This section determines, by PBEsol calculations in GPAW, the biaxial strain in the (010) plane that brings the density of In7As2P3N2 (Cm) to 5.70 g/cm³ within 0.01 g/cm³. The set of permitted settings is restricted to -1.5, -1, -0.5 and 0 %.

The first run, at -0.5 %, gives 5.66 g/cm³. The setting -1 % is chosen next, since the value so far is too low and stretching a crystal usually lowers its density. The calculation at -1 % gives 5.70 g/cm³. The result lies within the tolerance, so the search ends here.